**Adjusting the biaxial strain in the (010) plane until LaGaO3 (Imma) has the required volume per atom**

I looked for the biaxial strain in the (010) plane at which the volume per atom of LaGaO3 (Imma) hits 11.614 Å³ (tolerance 0.010 Å³), using PBEsol in Quantum ESPRESSO 7.5. Runs are only available at -2.4, -1.6, -0.8 and 0 %.

I started at −2.4 % and got 11.443 Å³. Since stretching a crystal usually gives it more volume and the value so far is too low, −0.8 % is the next setting to try. It gives 11.620 Å³. That is within the tolerance, so the search stops here. Interpolated, the exact value 11.614 Å³ falls at about −0.854 %.